For ZrHfTi2Se8 (P3m1), the biaxial strain in the (0001) plane is to be found at which the density equals 5.87 g/cm³ within 0.01 g/cm³. To this end, a series of calculations is performed in VASP 6.6.1 with rev-vdW-DF2. Runs were possible at -1, 0, +1 and +2 % only, and the discussion below is confined to these settings.

The search begins at +2 %, where the result is 5.79 g/cm³. At 0 %, the calculation gives 5.96 g/cm³. This setting was selected because the preceding value was too low and because stretching a crystal usually lowers its density. Linear estimation from the two latest runs suggests a setting of about +1.1 %. The nearest available choice, +1 %, is calculated next and yields 5.87 g/cm³. This is sufficiently close to the target value of 5.87 g/cm³, and the search ends here.

The table that follows records each run in turn, from the first to the last.

| strain (%) | density (g/cm³) |
|---|---|
| 2 | 5.79 |
| 0 | 5.96 |
| 1 | 5.87 |